The task: find the share of Te replaced by S that gives CdHgTeSe (Pmm2) a lattice parameter b of 4.519 Å, within 0.010 Å. We calculate with PBE in CP2K. Only a fixed set of settings is available: 0, 25, 50, 75 and 100 %.

The first run, at 50 %, gives 4.460 Å. The value is too low. One run does not show which way to go, so we try 25 %. It gives 4.515 Å. That is close enough to 4.519 Å, and we stop here after two runs.